We calculate the linear thermal expansion coefficient at 300 K of 9 crystals of space group P4/mmm one by one with PET-OMAD-S in UPET 0.3.1 until one lands within 1.0 ×10⁻⁶/K of 39.5 ×10⁻⁶/K.

Earlier calculations give the Debye temperature of each candidate, as listed below.

```
candidate  elastic Debye temperature (K)
CoNiSi4                           566.24
SrAg                              185.98
Na2BrCl                           253.07
Mg2AuRh                           260.55
ScTiN2                            904.97
ZrHfN2                            539.94
Rb2BrCl                           153.99
TiRu6Mo                           451.61
BaSrF4                            305.15
```

The choice draws on earlier results for crystals of space group P4/mmm: where the Debye temperature is higher, the linear thermal expansion coefficient at 300 K is mostly smaller.

1. The search begins with CoNiSi4. Its linear thermal expansion coefficient at 300 K comes out at 9.0 ×10⁻⁶/K.
2. The result falls short of the target. We move to a lower Debye temperature and take Rb2BrCl (153.99 K), which yields 39.0 ×10⁻⁶/K.

This crystal fits the target of 39.5 ×10⁻⁶/K, and the search stops here.